**Adjusting the biaxial strain in the (11-20) plane to set the mean nearest-neighbour distance of AlGaIn2O6 (P-6m2)**

For AlGaIn2O6 (P-6m2), we searched for the biaxial strain in the (11-20) plane yielding a mean nearest-neighbour distance of 1.968 Å within 0.002 Å, with each run calculated at the MACE-MPA-0 level in MACE. Runs can be carried out only at -2, -1, 0, +1 and +2 %, with no intermediate settings.

A first calculation at 0 % gives a value of 1.982 Å. So far the value is too high. It is known that stretching a crystal usually moves its atoms apart, and the search therefore continues with -1 %, for which we obtain 1.969 Å. This agrees with the target of 1.968 Å within the tolerance, and the search therefore ends here.